Question: which of 11 crystals that contain tin reaches a formation energy of -2.8650 eV/atom, to within 0.1000 eV/atom? Candidates are run one after another with SevenNet-0 in SevenNet 0.13.0. Earlier calculations give the volume per atom of each candidate, listed below.

```
candidate     structure  volume per atom (Å³)
MgSnO3             Cmcm                  11.3
Hf2SnO6           P-3m1                  11.2
CdSnO3               Cm                  13.0
MgAuSn           P6_3mc                  22.9
Si3SnC4             R3m                  12.6
Sr2HfSnO6        P4/mmm                  14.1
Mg2SiSnSb4          I-4                  33.6
Ge3Sn             P-4m2                  26.8
Ge9Sn               R3m                  25.0
Si4GeSnO12           C2                  14.3
AlInCu2Sn2O8       C2/m                  12.3
```

In earlier results for crystals that contain tin, the ones with a larger volume per atom have mostly had a higher formation energy too. We use this to pick the next candidate.

The first candidate is Ge9Sn, with a formation energy of 0.0177 eV/atom. The result is above the target, so the next candidate should have a smaller volume per atom. Hf2SnO6, with 11.2 Å³, comes out at -2.8184 eV/atom. This crystal is the one we were after, and the search ends.